My aim was to find the biaxial strain in the (0001) plane for which the volume per atom of HfSn3S8 (R-3m) comes to 23.49 Å³ with an accuracy of 0.03 Å³. I did this with PBEsol in GPAW. Runs were possible only at 0, +0.5, +1 and +1.5 %, so I had to choose from these values.

My first run, at +0.5 %, gave 23.13 Å³.

The value so far was too low. Since stretching a crystal usually gives it more volume, I moved to +1 %, which gave 23.31 Å³.

From a linear estimate based on the last two runs, the target should be at about +1.50 %. I ran the closest available setting, +1.5 %, and got 23.48 Å³.

Because this result is within the tolerance of the target, I did not need any further runs.

For reference, the table gives each of these runs in the sequence I ran them.

| strain (%) | volume per atom (Å³) |
|---|---|
| 0.5 | 23.13 |
| 1 | 23.31 |
| 1.5 | 23.48 |